To find the biaxial strain in the (010) plane at which Mn3Ga2Fe3 (Amm2) has a density of 7.96 g/cm³ (within 0.03 g/cm³), I ran a series of SevenNet-0 calculations in SevenNet 0.13.0. The available settings are limited to -3, -1.5, 0, +1.5 and +3 %, so the answer has to be taken from among these.

At −1.5 %, the calculation gives 8.30 g/cm³.

At this point the result is too high. It is known that stretching a crystal usually lowers its density, so the search moves to +1.5 %. This gives 7.98 g/cm³. With the result inside the tolerance, the search stops at this point.